### Searching crystals that contain tungsten for a given maximum zone-centre phonon frequency without LO shift

The task is to pick, from 10 crystals that contain tungsten, a crystal whose maximum zone-centre phonon frequency without LO shift is 373 cm⁻¹, within 6 cm⁻¹. The maximum zone-centre phonon frequency without LO shift is computed with rev-vdW-DF2 in CP2K, one candidate after another. As a guide, the mean atomic mass of all candidates is listed here.

```
candidate        mean atomic mass (u)
WAs (I4_1md)                   129.38
TiW (P2_1/m)                   115.85
WMoTe3S (P3m1)                 115.77
WS3 (ReO3 type)                 70.00
NbWMo2S8 (Pmm2)                 60.43
WTe2 (P6_3/mmc)                146.35
WSnS4 (P2/m)                    71.80
WTeSe (P-6m2)                  130.14
WS2 (P6_3mc)                    82.65
TaW3 (Cmmm)                    183.12
```

Earlier results show that, for crystals that contain tungsten, those with a higher mean atomic mass mostly have a lower maximum zone-centre phonon frequency without LO shift. The choice of candidates follows this.

The first candidate is NbWMo2S8, with a maximum zone-centre phonon frequency without LO shift of 438 cm⁻¹. Too high, so the next choice is WSnS4, whose mean atomic mass is higher at 71.80 u. The result is 357 cm⁻¹. Fitting a straight line to the last two results suggests a mean atomic mass of about 69.55 u. Among the remaining candidates, WS3 (70.00 u) is nearest, and it gives 376 cm⁻¹. So this is the one, and the search ends after three runs.